## The Debye temperature across crystals that contain oxygen and the choice of a candidate

We search 12 crystals that contain oxygen for a crystal with a Debye temperature of 347.4 K, accepting deviations up to 20.0 K. Each candidate is calculated separately with r2SCAN+rVV10 in VASP.

For every candidate the mean atomic mass is known in advance, and it is given in the table below.

| candidate | mean atomic mass (u) |
|---|---|
| RbNbO3 (cubic perovskite) | 45.27 |
| Cu2O (Pn-3m) | 47.70 |
| KNbO3 (cubic perovskite) | 36.00 |
| ZrSn3O8 (R-3) | 47.95 |
| NiAs2O6 (P-31m) | 33.84 |
| ZrHfO4 (I-4m2) | 55.62 |
| ZrSnO4 (P2_1/c) | 45.66 |
| BaSrTi2O6 (Fm-3m) | 41.67 |
| ZrO2 (fluorite) | 41.07 |
| NiSb2O6 (P-31m) | 44.25 |
| InAuO2 (R-3m) | 85.95 |
| LaOF (half-Heusler) | 57.97 |

In earlier results for crystals that contain oxygen, those with a higher mean atomic mass have mostly shown a lower Debye temperature, and the selection of candidates relies on this.

The calculation for NiSb2O6, the first candidate, yields 507.3 K. Since the result lies above the target, we turn to a crystal with a higher mean atomic mass, namely ZrHfO4 at 55.62 u. It gives 356.2 K. With this value inside the tolerance, the crystal sought has been found, and the search ends after two runs.